Crystals of space group I4/mcm: selection by mean nearest-neighbour distance

Among 9 crystals of space group I4/mcm, one is sought whose mean nearest-neighbour distance equals 1.3972 Å within 0.0600 Å. Each candidate is calculated in turn with PBE+D3(BJ) in VASP. For all candidates, the mean atomic mass is available in advance, as shown below.

| candidate | mean atomic mass (u) |
|---|---|
| AuPb2 | 203.8 |
| CdGeS2 | 62.3 |
| InH4NF4 | 20.9 |
| Cd2Au | 140.6 |
| SiO2 | 20.0 |
| AlH4NF4 | 12.1 |
| ScH4NF4 | 13.9 |
| Li2Au | 70.3 |
| GaH4NF4 | 16.4 |

The choice is guided by earlier results for crystals of space group I4/mcm, in which a higher mean atomic mass was mostly accompanied by a larger mean nearest-neighbour distance.

The calculation for SiO2, the first candidate, gives 1.6728 Å.

This is too high, so the next candidate should have a lower mean atomic mass: AlH4NF4, with 12.1 u. It gives 1.4184 Å.

This crystal meets the target of 1.3972 Å within the tolerance, and the search ends after two runs.